Crystals that contain oxygen: identification of a crystal with a target maximum zone-centre phonon frequency without LO shift

Target: a maximum zone-centre phonon frequency without LO shift of 701 cm⁻¹, within 9 cm⁻¹. Candidates: 13 crystals that contain oxygen. Method: LDA+U in the unnamed plane-wave code, one candidate per run. Values of mean nearest-neighbour distance for each candidate, from earlier calculations, are listed below.

```
candidate,mean nearest-neighbour distance (Å)
SiGeO4 (Cmmm),1.792
ZrSiO4 (Cmmm),1.836
SnSiO4 (Cmmm),1.822
ZnSnO3 (R32),2.012
Cu2O (Pn-3m),1.826
La2MgSiO6 (R-3),1.939
TiSiO4 (Cmmm),1.808
TiO2 (P4_2/mnm),1.940
La2MgTiO6 (R-3),2.032
YAuO2 (P6_3/mmc),2.049
LiYO2 (P6_3/mmc),1.875
La2MgGeO6 (R-3),1.997
YCuO2 (P6_3/mmc),1.922
```

Earlier results show that maximum zone-centre phonon frequencies without LO shift of crystals that contain oxygen mostly fall as their mean nearest-neighbour distances rise. The choice of candidates follows this.

The search starts with SiGeO4, which gives 894 cm⁻¹. Since the value is above the target, La2MgGeO6 is chosen next for its larger mean nearest-neighbour distance of 1.997 Å. It yields 732 cm⁻¹. Fitting a straight line to the last two points, the target corresponds to a mean nearest-neighbour distance near 2.036 Å. La2MgTiO6, at 2.032 Å, is the nearest candidate left and yields 740 cm⁻¹. For La2MgTiO6, the value shifted in the wrong direction. The mean nearest-neighbour distance therefore does not determine the result alone, and further candidates are needed. Since the value is above the target, YAuO2 is chosen next for its larger mean nearest-neighbour distance of 2.049 Å. It yields 702 cm⁻¹. With this result the target of 701 cm⁻¹ is met. This is the crystal sought.